## Minimum direct gap among crystals that contain indium

The candidates are 12 crystals that contain indium. The goal is a minimum direct gap of 0.57 eV, within 0.10 eV. We calculate the minimum direct gap of one candidate after another, with PW91 in GPAW 26.7.0. The geometries used here were relaxed with another method, PBE. Known values of the mean atomic mass for all candidates:

```
candidate   structure  mean atomic mass (u)
InCuO2       P6_3/mmc                    53
In2Ge2O7         C2/m                    44
InGe2SbTe5         Cm                   113
AlGa2InO6          Cm                    38
YAl2InN4         Pmm2                    39
Sc5AlIn2N8       P3m1                    37
ScAl2InN4         I-4                    34
GaInN2         Pmn2_1                    53
NbInO4           P2/c                    45
Sc5In3N8         Pmm2                    43
LaIn3B4O12        R32                    36
GaInAsP        Pmn2_1                    73
```

Earlier results for crystals that contain indium help here. In these, the minimum direct gap is mostly smaller when the mean atomic mass is higher.

We begin with ScAl2InN4 and get 2.67 eV. The value is too high. A higher mean atomic mass should help, so we try GaInAsP (73 u). It gives 0.25 eV. The value is too low. A lower mean atomic mass should help, so we try InCuO2 (53 u). It gives 0.60 eV. The result meets 0.57 eV. This is the crystal we sought, found after three runs.